The question is which strain along [0001] under uniaxial stress gives Sc2GaInO6 (R3) a volume per atom of 11.637 Å³, to within 0.010 Å³. I answered it with SevenNet-0 calculations in SevenNet 0.13.0. Runs are only available at -3, -2, -1 and 0 %.

First run at 0 %, result 11.779 Å³.

Stretching a crystal usually gives it more volume. With the current value too high, that points to -2 %, and the run there gives 11.667 Å³.

A linear estimate from the last two runs points to about -2.5 %, so I ran the nearest setting, -3 %: 11.610 Å³.

The target of 11.637 Å³ lies between the results for -3 % and -2 %, which are adjacent settings, yet neither is within the tolerance. -3 % comes closest at 11.610 Å³. Linear interpolation puts the crossing near -2.5 %.